Problem: from 9 crystals of space group C2 that contain sulfur, find a crystal with a mean nearest-neighbour distance of 2.25 Å (tolerance 0.01 Å). The mean nearest-neighbour distance is computed with PBEsol in SIESTA 5.4.2 for one candidate at a time.

The mean atomic mass of each candidate is already known and listed below.

| candidate | mean atomic mass (u) |
|---|---|
| In2Ag2Te3S | 107.5 |
| Zn4Hg2Te4SeS | 107.0 |
| In2Ag2TeS3 | 83.6 |
| Cd4Hg2Te4SeS | 122.7 |
| Mg4Hg2Te4SeS | 93.3 |
| TiSn3Se2S6 | 62.9 |
| In2Cu2TeS3 | 72.6 |
| CoCu2SnS4 | 54.1 |
| VSn3Se2S6 | 63.1 |

The choice is guided by a trend seen in earlier results for crystals of space group C2 that contain sulfur: where the mean atomic mass is higher, the mean nearest-neighbour distance is mostly larger.

We start with In2Ag2TeS3, which gives 2.54 Å.

A candidate with a lower mean atomic mass should bring the value down. The next one is CoCu2SnS4, whose mean atomic mass is 54.1 u, and it gives 2.25 Å.

Its result lies within the tolerance, so this is the crystal that was looked for.